Which strain along [110] under uniaxial stress brings the volume per atom of Re2MoO9 (P4/mmm) to 13.79 Å³, give or take 0.01 Å³? Runs with MACE-MPA-0 in MACE settle it. The available runs cover -3, -2, -1 and 0 % and nothing in between.

The first run, at -2 %, gives 13.76 Å³. It is known that stretching a crystal usually gives it more volume. With the current value too low, the search moves to -1 % and obtains 13.80 Å³. The value meets the target of 13.79 Å³ within the tolerance. The search is complete after two runs. By interpolation between the runs, the setting for exactly 13.79 Å³ is roughly -1.25 %.